### ZnCr2Se4 (spinel): finding the strain along [111] under uniaxial stress that gives a chosen mean nearest-neighbour distance

Which strain along [111] under uniaxial stress puts the mean nearest-neighbour distance of ZnCr2Se4 (spinel) at 2.4884 Å, within 0.0006 Å? Calculations with PBE in Quantum ESPRESSO 7.5 settle it. Runs are only available at -2.4, -1.6, -0.8 and 0 %.

I started at 0 % and got 2.5011 Å.

The value is too high, and since stretching a crystal usually moves its atoms apart, the next run uses −0.8 %. It gives 2.4966 Å.

The last two runs, joined by a straight line, put the target near −2.26 %. The closest available, −2.4 %, gives 2.4884 Å.

That is close enough, so the search stops after three runs.